## Matching a target maximum zone-centre phonon frequency without LO shift within crystals of space group Imm2

Among 11 crystals of space group Imm2, one with a maximum zone-centre phonon frequency without LO shift of 514.89 cm⁻¹ is sought. The tolerance is 20.00 cm⁻¹. Calculations use MACE-MPA-0 in MACE and cover one candidate per run. Earlier calculations give the bulk modulus for every candidate. The table lists them.

| candidate | bulk modulus (GPa) |
|---|---|
| GePb3C2 | 59.92 |
| Ge3Sn4Pb3 | 33.01 |
| AgAu3Bi4O8 | 49.51 |
| YHfFe2Co2 | 125.09 |
| Zn2HgSe2S | 53.64 |
| Ga3In2Sb5 | 45.35 |
| AlB4AsP4 | 113.73 |
| Hf3MoN2 | 187.45 |
| ScAlGaN3 | 213.51 |
| VW3Si4Ge4 | 189.86 |
| Zr3Sn3N8 | 147.24 |

Among crystals of space group Imm2, a higher bulk modulus mostly goes with a higher maximum zone-centre phonon frequency without LO shift. Earlier results show this. The search uses it as a guide.

Ge3Sn4Pb3 is calculated first. It gives 180.27 cm⁻¹. The value lies below the target. So the next candidate should have a higher bulk modulus. Zr3Sn3N8 is chosen, at 147.24 GPa. Its result is 637.08 cm⁻¹. A linear estimate from the last two results gives a bulk modulus of about 116.69 GPa. The closest remaining candidate is AlB4AsP4, with 113.73 GPa. Its result is 510.47 cm⁻¹. This crystal matches the target of 514.89 cm⁻¹. The search is complete after three runs.